### Finding the strain along [010] under uniaxial stress that gives TiGe2 (Fddd) a chosen density

At which strain along [010] under uniaxial stress does the density of TiGe2 (Fddd) reach 6.816 g/cm³, within 0.006 g/cm³? Calculations with PBEsol in VASP answer this. Calculations can be run only at the settings -0.75, 0, +0.75 and +1.5 %, so the answer has to be taken from among these values.

The result of the first run, at 0 %, is 6.900 g/cm³.

Here the value is too high, and stretching a crystal usually lowers its density. This points to +1.5 % as the next setting, which yields 6.814 g/cm³.

The result lies within the tolerance, and the search stops here.

By interpolation between the runs, the setting for exactly 6.816 g/cm³ is about +1.465 %.